Target: a formation energy of −2.145 eV/atom for TiO2 (P6_222), within 0.100 eV/atom. Variable: share of Ti replaced by Sn. Method: PBEsol in GPAW 26.7.0. For this search, runs are limited to 0, 33.3, 66.7 and 100 %.

Run 1 is made at 100 %. Result: −1.286 eV/atom.

Because the starting setting lies at the edge of the range and its result is too high, the remaining settings all lie on one side. Of these, 33.3 % is run next and yields −2.426 eV/atom.

With the target bracketed by 33.3 % and 100 %, the setting 66.7 % is tried next and gives −1.865 eV/atom.

Between 33.3 % and 66.7 % there is no further setting, and the target of −2.145 eV/atom lies between their two results. Neither result is within the tolerance. The best available result is −1.865 eV/atom for 66.7 %. A straight line through both results crosses −2.145 eV/atom at about 50 %.

Below, the complete sequence of runs is given as a table, from first to last.

| share replaced (%) | formation energy (eV/atom) |
|---|---|
| 100 | −1.286 |
| 33.3 | −2.426 |
| 66.7 | −1.865 |